The task was to find the pressure at which the maximum zone-centre phonon frequency without LO shift of CdTe (zinc blende) reached 158.4 cm⁻¹, within 1.0 cm⁻¹. This was determined with PBEsol calculations in Quantum ESPRESSO. No runs could be made outside the settings 0, 1.5, 3 and 6 GPa.

At 0 GPa, the initial run yielded 141.8 cm⁻¹. The initial setting was at one end of the range, and the result was too low. All remaining candidates lay on one side of it. The next run used 3 GPa and gave 158.1 cm⁻¹. The tolerance was met, and the search ended here.